Screening crystals of space group Pmmm for a target density

There are 11 crystals of space group Pmmm. We need one with a density of 3.7 g/cm³ within 0.2 g/cm³. Each candidate is run separately with PBE in the unnamed plane-wave code. For every candidate, the mean atomic mass is known in advance. It is given below.

```
candidate  mean atomic mass (u)
Si5Ge                     35.51
I                        126.90
S                         32.06
BeH                        5.01
Hg2O                     139.06
Be                         9.01
CdSe                      95.69
As2CO3                    34.98
CsBe3Ag                   53.56
GeSbTe3                  115.44
Zn5BeO6                   35.99
```

Earlier results on crystals of space group Pmmm are used here. In that group, the density is mostly higher where the mean atomic mass is higher.

First candidate: Be. Its density is 1.5 g/cm³.

Too low. We choose Zn5BeO6, with a higher mean atomic mass of 35.99 u. It gives 6.3 g/cm³.

The last two results, on a straight line, point to a mean atomic mass of about 21.38 u. S (32.06 u) is nearest and gives 2.1 g/cm³.

Below target. Next candidate: Si5Ge, whose mean atomic mass is higher at 35.51 u. Result: 3.8 g/cm³.

That matches the target of 3.7 g/cm³. This is the crystal sought.